YCo2B2 (I4/mmm): solving for the share of Co replaced by Fe at a wanted density

Calculations with PBEsol in VASP were used to find the share of Co replaced by Fe at which the density of YCo2B2 (I4/mmm) is 6.32 g/cm³, within 0.02 g/cm³. Only 0, 25, 50, 75 and 100 % can be run, and nothing in between.

The initial calculation at 0 % gives 6.64 g/cm³. Result of the first run is too high, and it was taken at the outermost setting. The search therefore continues on the only side left, with 50 %, giving 6.40 g/cm³. Fitting a line through the last two results puts the target near 67 %. I ran the nearest setting, 75 %: 6.32 g/cm³. The target was 6.32 g/cm³, and this result is within the tolerance, which ends the search.